### A target Young's modulus among crystals that contain cobalt

Among 12 crystals that contain cobalt, one with a Young's modulus of 141.89 GPa is sought, within 9.00 GPa. The candidates are calculated one by one with optB88-vdW in SIESTA 5.4.2. The following values of the mean nearest-neighbour distance were calculated earlier. There is one per candidate.

| candidate | mean nearest-neighbour distance (Å) |
|---|---|
| CoCl2 (CdI2 type) | 2.444 |
| CoPt3 (Cu3Au type) | 2.752 |
| TiCo2Sn (Heusler) | 2.636 |
| CoCl2 (R-3m) | 2.444 |
| Ti2Co (antifluorite) | 2.502 |
| AlCo3 (Cu3Au type) | 2.528 |
| FeCoNiPt (Pmmm) | 2.582 |
| TiMnCo2 (Heusler) | 2.523 |
| FeCo (CsCl type) | 2.464 |
| CoSi2 (fluorite) | 2.337 |
| Al3Co (Cu3Au type) | 2.692 |
| CoIr (P4/mmm) | 2.597 |

Earlier results for crystals that contain cobalt show a trend. Those with a larger mean nearest-neighbour distance mostly have a higher Young's modulus. This trend guides the choice of candidates.

First, CoPt3 is calculated. It gives 217.63 GPa. The result is above the target. The next candidate should have a smaller mean nearest-neighbour distance. That is Al3Co, at 2.692 Å, which gives 144.15 GPa. This crystal reaches 141.89 GPa within the tolerance. The search stops here.